At which biaxial strain in the (0001) plane does the band gap of Sc2GaInSe6 (R3) come to 1.27 eV, within 0.01 eV? Calculations with r2SCAN in GPAW answer this. The settings that can be run are 0, +1, +2 and +3 %, and nothing in between.

The search begins at +3 %, which gives 1.08 eV. Since the starting setting was an extreme one and its result came out too low, the search can only move in one direction. Trying +2 % gives 1.18 eV. Taking a straight line through the last two points, the target falls at about +1.1 %. Running at the nearest setting, +1 %, gives 1.27 eV. This result lies within the tolerance, and the search ends here.